At which biaxial strain in the (001) plane does the volume per atom of Fe4Ni (Fmmm) reach 11.591 Å³, to within 0.030 Å³? Calculations with EAM in LAMMPS answer this. The choice is restricted to -2, -1, 0, +1 and +2 %.

The first run, at 0 %, gives 11.458 Å³. So far the result is too low. It is known that stretching a crystal usually gives it more volume. The search therefore moves to +1 %, which gives 11.607 Å³. That is within the tolerance, so the search ends here.